## Solution: choosing one of the crystals of space group P422 by its Young's modulus

Here I look among 8 crystals of space group P422 for one with a Young's modulus of 129.4 GPa within 4.0 GPa, calculating each candidate in turn with PET-OMat-S in UPET. The table below shows the mean nearest-neighbour distance for every candidate, taken from earlier calculations.

```
candidate   mean nearest-neighbour distance (Å)
ZrWTe8                                   2.8768
ZrHfGe2O8                                1.8744
ZrWS8                                    2.2374
Nb8Ni2SiSb                               2.5972
TaNbSe8                                  2.6138
TaVS8                                    2.2408
Hf8Al3Ge                                 2.7966
ZrWSe8                                   2.5811
```

Earlier results for crystals of space group P422 show that those with a larger mean nearest-neighbour distance mostly have a lower Young's modulus. I use this to choose the next candidate. For ZrHfGe2O8, my first candidate, I obtain 205.5 GPa. To bring the value down I need a larger mean nearest-neighbour distance, so I calculate TaVS8 (2.2408 Å) and find 127.3 GPa. This crystal is the answer, and I need no further candidates.